## Worked example: finding the pressure at which ZrHfS4 (P-3m1) reaches a chosen lattice parameter c

In this exercise we ask at which pressure the lattice parameter c of ZrHfS4 (P-3m1) reaches 10.922 Å, within 0.030 Å. We answer it with PBE+D3(BJ) calculations in VASP 6.6.1. For this exercise, a calculation can be done at 0, 1, 2 and 4 GPa, but not in between or beyond these values.

Run one is at 0 GPa and yields 11.470 Å. So far the result is too high. Here it helps that pressure usually shortens the lattice parameters. Following that, we move to 2 GPa, which gives 11.137 Å.

Using a linear estimate through the last two points gives about 3.3 GPa. The nearest setting is 4 GPa, and there the value is 10.933 Å. We are within the tolerance now, and the search stops.